The aim here is to find the shear strain ε_xy at which GaN (zinc blende) has a band gap of 1.57 eV, give or take 0.01 eV, using calculations with PBEsol in the unnamed plane-wave code. Only certain settings are open to the calculations here, namely 0, +0.29, +0.57, +0.86, +1.14, +1.43, +1.71 and +2 %.

The first run, at 0 %, gives 1.70 eV. The search began at an extreme setting, and the result came out too high. That leaves settings on one side only. Trying +1.14 % next gives 1.61 eV. On a straight line through the last two points, the target falls at about +1.65 %. The closest setting we can use is +1.71 %, and it yields 1.56 eV. That lies within the tolerance, and no further runs are needed.

For reference, all the runs are gathered in the table that follows, in the order they were made.

```
strain (%)  band gap (eV)
0                    1.70
1.14                 1.61
1.71                 1.56
```